Task: find which of 11 crystals that contain tellurium has a density of 8.12 g/cm³, within 0.20 g/cm³. Density is calculated one candidate at a time with HSEsol in VASP.

Each candidate's mean atomic mass is known in advance:

```
candidate	mean atomic mass (u)
ZnCdTe2 (Pmc2_1)	108.25
Al2TeS (P4/mmm)	53.41
PdTe (zinc blende)	117.01
MgCdTe2 (Pmc2_1)	97.98
ZnBeTe2 (Pmc2_1)	82.40
MgZnCd2Te4 (Pm)	103.11
PdTe (rock salt)	117.01
AlTe (rock salt)	77.29
PdTe (NiAs type)	117.01
HgTe (zinc blende)	164.09
Sn2PbTe3 (P-3m1)	137.90
```

The choice is guided by earlier results for crystals that contain tellurium: where the mean atomic mass is higher, the density is mostly higher as well. ZnBeTe2 is calculated first and gives 5.52 g/cm³. PdTe (zinc blende) follows, chosen for its higher mean atomic mass of 117.01 u. Result: 7.55 g/cm³. The result is below target. Next is Sn2PbTe3, with a higher mean atomic mass of 137.90 u, giving 7.22 g/cm³. For Sn2PbTe3, the result departs from the target despite its mean atomic mass. The search goes on. HgTe follows, chosen for its higher mean atomic mass of 164.09 u. Result: 8.00 g/cm³. Search complete: HgTe, with 8.00 g/cm³, after four runs.